I looked for a density of 3.7 g/cm³, within 0.4 g/cm³, among 14 crystals of space group Cm. Each candidate was calculated in turn, using SevenNet-0 in SevenNet 0.13.0. Each candidate's mean atomic mass was already available:

<table>
<tr><th>candidate</th><th>mean atomic mass (u)</th></tr>
<tr><td>Ta2NbN3</td><td>82.80</td></tr>
<tr><td>Si13Ge3</td><td>36.44</td></tr>
<tr><td>ZrTa5Si3C3</td><td>93.02</td></tr>
<tr><td>AlGa5Sb5N</td><td>83.20</td></tr>
<tr><td>Mg4CdO5</td><td>28.96</td></tr>
<tr><td>Ta2Nb4C3</td><td>85.51</td></tr>
<tr><td>TaWCN</td><td>97.70</td></tr>
<tr><td>Y3Sc2InN6</td><td>46.29</td></tr>
<tr><td>Ge2SnSe3</td><td>83.48</td></tr>
<tr><td>Ge3SnTe3Se</td><td>99.80</td></tr>
<tr><td>AlIn5P6</td><td>65.58</td></tr>
<tr><td>YScB2N4</td><td>26.44</td></tr>
<tr><td>Zn3Ga2GeO8</td><td>38.30</td></tr>
<tr><td>Zn2Al3GaO8</td><td>29.24</td></tr>
</table>

I chose by mean atomic mass. In earlier results for crystals of space group Cm, crystals with a higher mean atomic mass mostly have a higher density.

First up was Zn3Ga2GeO8. The result was 5.7 g/cm³.

The result was above the target. So I went to a lower mean atomic mass and chose YScB2N4 (26.44 u). That gave 3.6 g/cm³.

This one fits, so I stopped here.